The target is a density of states near the Fermi level of 0.347 states/eV per atom, within 0.030 states/eV per atom. There are 10 films that contain niobium to choose from. Candidates are calculated one by one, using PBEsol in the unnamed plane-wave code.

We start from known values. Earlier calculations give the mean nearest-neighbour distance of all candidates, listed here.

```json
[
  {"candidate": "TaNb3Ru4(010)", "crystal structure": "–", "film": "12 Å, Nb at the surface", "mean nearest-neighbour distance (Å)": 2.61},
  {"candidate": "NbC(110)", "crystal structure": "zinc blende", "film": "6.8 Å", "mean nearest-neighbour distance (Å)": 2.02},
  {"candidate": "TiNbAl2Ru4(10-10)", "crystal structure": "R-3m", "film": "6.2 Å", "mean nearest-neighbour distance (Å)": 2.50},
  {"candidate": "TiNbGe4(110)", "crystal structure": "F222", "film": "4.3 Å", "mean nearest-neighbour distance (Å)": 2.59},
  {"candidate": "Nb3S4(0001)", "crystal structure": "P6_3/m", "film": "6.7 Å", "mean nearest-neighbour distance (Å)": 2.38},
  {"candidate": "Nb2N3(10-10)", "crystal structure": "P-3m1", "film": "7.8 Å", "mean nearest-neighbour distance (Å)": 1.79},
  {"candidate": "Nb2Au3(110)", "crystal structure": "I4/mmm", "film": "4.1 Å", "mean nearest-neighbour distance (Å)": 2.74},
  {"candidate": "NbMoAs2(10-10)", "crystal structure": "P-3m1", "film": "5.8 Å", "mean nearest-neighbour distance (Å)": 2.56},
  {"candidate": "Nb2AlC(10-10)", "crystal structure": "P6_3/mmc", "film": "10.7 Å", "mean nearest-neighbour distance (Å)": 2.30},
  {"candidate": "Ta3Nb2W5(100)", "crystal structure": "–", "film": "8 Å, Nb at the surface", "mean nearest-neighbour distance (Å)": 2.67}
]
```

The choice is guided by earlier results. In films that contain niobium, the mean nearest-neighbour distance and the density of states near the Fermi level mostly rise together. A larger mean nearest-neighbour distance points to a higher density of states near the Fermi level.

First comes TiNbAl2Ru4(10-10). Its result is 0.667 states/eV per atom.

This lies above the target. A smaller mean nearest-neighbour distance should help. Nb2AlC(10-10) is taken next, with a mean nearest-neighbour distance of 2.30 Å. The result is 0.580 states/eV per atom.

The value is too high. The next crystal, NbC(110), has a smaller mean nearest-neighbour distance: 2.02 Å. It gives 0.331 states/eV per atom.

The search ends here. This crystal is the one sought.